Using GPAW 26.7.0 and HSE06@PBE, a series of runs was performed on SiO2 (rutile) to locate the thickness of a film with (100) faces at which its ionisation energy equals 10.08 eV within 0.01 eV. All calculations start from structures relaxed with PBE. Only the following settings can be computed: 4.2, 6.4, 8.5 and 10.6 Å.

A first calculation at 10.6 Å gives a value of 9.98 eV.

The value from the first run, taken at an end of the range, was too low. Since the search cannot go further in that direction, it proceeds to 6.4 Å, where the value is 10.09 eV.

The result is within the tolerance, so no further runs are needed. The search required two runs in total.